The volume per atom of Ta3N5 (Imm2) as a function of biaxial strain in the (001) plane

At what biaxial strain in the (001) plane is the volume per atom of Ta3N5 (Imm2) equal to 11.08 Å³, within 0.05 Å³? We settle this with PET-OMAD-S+D3(BJ) calculations in UPET. Keep in mind that the runs are limited to -3, -1.5, 0, +1.5 and +3 %.

Our first calculation is at +3 %, and it gives 11.56 Å³. The current value is too high. From physics, stretching a crystal usually gives it more volume, so the search moves on to +1.5 %. The result is 11.33 Å³. A straight line through the last two runs reaches the target at about -0.1 %. The nearest available setting is 0 %, and it gives 11.09 Å³. That is within the tolerance, so the search ends here after three runs.

Here are all of these runs together, in the order in which we did them.

\begin{tabular}{lr}
\hline
strain (\%) & volume per atom (Å³) \\
\hline
3 & 11.56 \\
1.5 & 11.33 \\
0 & 11.09 \\
\hline
\end{tabular}